Search over biaxial strain in the (0001) plane for a chosen strain normal to the plane of NbCrW2N4 (P3m1)

At which biaxial strain in the (0001) plane does the strain normal to the plane of NbCrW2N4 (P3m1) reach 0.488 %, within 0.100 %? I answer this with PET-OMat-S calculations in UPET. Calculations can be run at -2, -1, +1 and +2 %, but not at values in between or beyond these.

At +2 %, the first calculation yields -0.981 %. So far the result has been too low. A crystal that is stretched in a plane usually gets thinner across it, which is why I chose -1 % for the next run. The result was 0.480 %. This result is close enough to the target of 0.488 %, and I end the search after two runs.